The aim is to find, among 9 sulfur vacancies, one with a defect formation energy of 2.581 eV (tolerance 0.100 eV). Each candidate is calculated in turn with SevenNet-l3i5 in SevenNet. The table lists the outward shift of the neighbours of each candidate, taken from earlier calculations.

```
candidate  crystal structure                                                                defect  mean outward shift of neighbours (Å)
Zn6SeS5                 P3m1                             S vacancy (site 5 of 5), cell of 35 atoms                                 -0.27
Pb5Se2S3                R-3m                             S vacancy (site 1 of 2), cell of 29 atoms                                  0.10
Na2ZnS2                 Ibam                                           S vacancy, cell of 29 atoms                                 -0.29
Li2CuS2                P-4m2  S vacancy, −1.5% biaxial strain in the (001) plane, cell of 29 atoms                                  0.37
Zn4TeSeS2                R3m                             S vacancy (site 2 of 2), cell of 31 atoms                                 -0.02
Mg2SnS3                 Immm                             S vacancy (site 2 of 2), cell of 29 atoms                                 -0.04
GaS                        –                                    S vacancy, sheet, cell of 35 atoms                                  0.28
CdS              zinc blende                                           S vacancy, cell of 31 atoms                                 -0.54
Zn5Se2S3                 R3m                             S vacancy (site 3 of 3), cell of 29 atoms                                 -0.25
```

Earlier results show that, for sulfur vacancies, the defect formation energy is mostly lower when the outward shift of the neighbours is larger. This guides which candidate comes next. First up is the S vacancy in Zn5Se2S3: 3.881 eV. Above the target, hence the S vacancy in Pb5Se2S3 next, whose outward shift of the neighbours of 0.10 Å is larger. Result: 1.707 eV. By a straight line through the last two results, the target lies at an outward shift of the neighbours of about -0.04 Å. The closest remaining crystal, the S vacancy in Mg2SnS3 (-0.04 Å), gives 2.181 eV. After three runs, the search stops without a find. Going by the results and the search rule, the outward shift of the neighbours should be between -0.25 Å and -0.04 Å, and none of the remaining candidates has a value in that range. The closest was the S vacancy in Mg2SnS3, with 2.181 eV.